# AlP (zinc blende): determination of the share of Al replaced by In that yields a specified Debye temperature

The target is a Debye temperature of 330.38 K ± 10.00 K for AlP (zinc blende). The share of Al replaced by In is varied, and each setting is evaluated with GFN1-xTB in tblite. No settings other than 0, 25, 50 and 100 % are accessible in the calculations.

Starting at 0 % gave 482.24 K.

A value that was too high was obtained with the first run, which used an extreme setting. Settings on one side only are left to be tried. 50 % was run next and yielded 331.67 K.

The required value of 330.38 K is reproduced within the tolerance. No further settings were tried.